At which share of Al replaced by Ga does AlCdBiTe (R3m) reach a lattice parameter a of 7.827 Å, to within 0.001 Å? This is settled by HISS calculations run in the unnamed plane-wave code. We can run at 0, 33.3, 66.7 and 100 %, with nothing in between.

Starting point 100 % yields 7.811 Å. Since the opening run already used the extreme setting and fell short, the search can only move one way from here. Running 66.7 % next: 7.815 Å. Going further in the same direction, to 33.3 %, gives 7.820 Å, since the last step did not go far enough. The value moved toward the target without reaching it. A run further along, at 0 %, returns 7.827 Å. This meets the tolerance. Search finished.